Selecting from crystals that contain cadmium a crystal with a required elastic constant C33

The question in this section is which of 12 crystals that contain cadmium has an elastic constant C33 of 103.2 GPa, to within 2.0 GPa. The elastic constant C33 was calculated one candidate at a time with SevenNet-0 in SevenNet. The table below lists the mean nearest-neighbour distance of each candidate, taken from earlier calculations.

```
candidate       structure  mean nearest-neighbour distance (Å)
Cd3Br4F2           I4/mmm                               2.4576
Cd2TeSe            P4/mmm                               2.9780
CdSiSbN              P3m1                               2.0686
CdSiAs2             I-42d                               2.4733
CdSnS3                R32                               2.5836
Ba3Mg2CdB3O9F3         R3                               1.7758
Ba3Cd3SiGe2           R32                               3.0126
Be4CdS5             I-4m2                               2.1651
CdO              wurtzite                               2.2261
CdFe               P6/mmm                               2.6812
Zn2CdHgS4            P3m1                               2.4151
Cd2SeS               R-3m                               2.7999
```

The choice of candidates was guided by earlier results for crystals that contain cadmium, in which a larger mean nearest-neighbour distance is mostly accompanied by a lower elastic constant C33. For the first candidate, Cd2TeSe, the elastic constant C33 is 83.9 GPa. The result falls short of the target, so CdFe was chosen for its smaller mean nearest-neighbour distance (2.6812 Å). It gives 126.7 GPa. A linear estimate based on the last two results suggests a mean nearest-neighbour distance of about 2.8442 Å. Of the remaining crystals, Cd2SeS (2.7999 Å) lies nearest to this, and its result is 104.2 GPa. Cd2SeS meets the target with 104.2 GPa, so the search ended after three runs.